**Finding the pressure that gives NiPt3Si3Ge (Pm) a set volume per atom**

We want to find the pressure at which the volume per atom of NiPt3Si3Ge (Pm) reaches 13.824 Å³, within 0.060 Å³. We answer this with calculations using PBE in VASP 6.6.1. Only the following settings are possible for the runs: 0, 4, 8, 12 and 16 GPa.

We start at 0 GPa. The result is 14.992 Å³. The value so far is too high. We know that pressure lowers the volume per atom. So the next run used 4 GPa. It gave 14.648 Å³. The last two runs give a linear estimate of about 13.6 GPa. The nearest available setting is 12 GPa. It gives 14.079 Å³. A linear estimate from the last two runs gives about 15.6 GPa. The closest setting we have is 16 GPa. The run there gives 13.839 Å³. That is close enough to the target of 13.824 Å³. The search stops here.